Which of 9 crystals of three elements has a minimum direct gap of 4.4 eV, within 0.2 eV? We calculated the minimum direct gap with vdW-DF in SIESTA 5.4.2, one candidate at a time. For each candidate, the formation energy is already available from earlier calculations and is given in the table below.

| candidate | structure | formation energy (eV/atom) |
|---|---|---|
| Cu2P2O7 | C2/m | −1.5984 |
| SnSiO4 | C2 | −2.0956 |
| Ca2ZrO4 | I4/mmm | −3.4612 |
| W3MoO12 | Pmmm | −2.2965 |
| ScAl3O6 | R3 | −3.2760 |
| YTaO4 | C2/c | −3.5425 |
| ZrCO4 | I4_1/amd | −2.3311 |
| Al3GaO6 | R3 | −2.8234 |
| Hf2CN4 | P-3m1 | −1.3528 |

Among crystals of three elements, a higher formation energy has mostly been found together with a smaller minimum direct gap in earlier results, and the selection of candidates was guided accordingly.

The search started with W3MoO12, whose minimum direct gap comes out as 0.3 eV. As the result falls short of the target, we turned to a crystal with a lower formation energy, namely YTaO4 (−3.5425 eV/atom), which yields 4.3 eV. This agrees with the target of 4.4 eV within the tolerance, so this crystal is the one sought, identified after two runs.